Which of 9 crystals of space group Im-3m has a longitudinal speed of sound of 2.55 km/s, within 0.20 km/s? We calculate the longitudinal speed of sound one candidate at a time with MACE-MPA-0 in MACE.

We start from the known mean atomic mass of all candidates:

| candidate | mean atomic mass (u) |
|---|---|
| Cs4CaPb3Br12 | 108 |
| Al5Co3 | 39 |
| Li4MgHg3 | 82 |
| Ta3NbRh12 | 117 |
| V7Ru | 57 |
| AgTe3 | 123 |
| Fe4Co3Ni | 57 |
| Re3MoO12 | 53 |
| Zn3Ni12Ge | 61 |

We let earlier results guide the choice: for crystals of space group Im-3m, the longitudinal speed of sound is mostly lower where the mean atomic mass is higher.

We start with Al5Co3, which gives 6.90 km/s.

The result exceeds the target. Next comes Cs4CaPb3Br12, whose mean atomic mass is higher at 108 u, and it yields 2.72 km/s.

The search ends with Cs4CaPb3Br12, which gives 2.72 km/s and meets the target of 2.55 km/s.